Finding the strain along [0001] under uniaxial stress that gives ZnCdO2 (P3m1) a set transverse strain

Using VASP with PBEsol, we change the strain along [0001] under uniaxial stress for ZnCdO2 (P3m1) until its transverse strain lies within 0.080 % of 0.361 %. You can run the calculation at -2, -1, +1 and +2 %, but at no other setting.

A first calculation at -2 % yields 0.843 %. The value so far is too high. Since a crystal that is stretched in one direction usually shrinks across it, the next setting is +1 %, which gives -0.409 %.

The linear estimate from the last two runs is about -0.8 %, so the next run is at -1 %, the closest available setting: 0.416 %. That meets the target 0.361 % within the tolerance. Search complete after three runs.

The following table gives every run described above, listed in the order of execution.

| strain (%) | transverse strain (%) |
|---|---|
| -2 | 0.843 |
| 1 | -0.409 |
| -1 | 0.416 |